Target: uniaxial stress of Hf3Ti2N5 (R-3m) equal to 1.54 GPa (tolerance 0.30 GPa). Varied: strain along [11-20] under uniaxial stress. Method: MACE-MPA-0, MACE 0.3.16. Calculations are available only at -1, -0.5, +0.5 and +1 %.

The search starts at −1 %, which gives −3.45 GPa. The current value is too low. Since more stretching needs more tensile stress, the next setting is −0.5 %, which gives −1.71 GPa. A linear estimate based on the last two runs gives +0.43 %. The closest available setting is +0.5 %. It yields 1.66 GPa. This is within the tolerance, and the search ends.